**FeSbO3 (R3m): the strain along [0001] under uniaxial stress that gives a chosen uniaxial stress**

This section asks which strain along [0001] under uniaxial stress gives FeSbO3 (R3m) a uniaxial stress of 1.02 GPa, within 0.20 GPa, and answers it with r2SCAN calculations in VASP. Calculations can be done at -1.5, -0.75, +0.75 and +1.5 % and at no other setting.

The first run, at -1.5 %, gives -1.85 GPa.

It is known that more stretching needs more tensile stress. With the current value too low, the search continues at +0.75 %, which yields 0.91 GPa. The result lies close enough to 1.02 GPa, so the search stops after two runs.